## HfWSiC (R3m): setting the mean nearest-neighbour distance by biaxial strain in the (0001) plane

For HfWSiC (R3m), we search for the biaxial strain in the (0001) plane that gives a mean nearest-neighbour distance of 2.303 Å, with a tolerance of 0.001 Å. The calculations use r2SCAN in VASP 6.6.1. Runs can only be done at the following settings: -1.6, -0.8, 0, +0.8 and +1.6 %.

Starting at 0 %, we obtain 2.290 Å.

The result so far is too low. Since stretching a crystal usually moves its atoms apart, the next run uses +1.6 %, which gives 2.303 Å. That is close enough to 2.303 Å, and the search ends after two runs.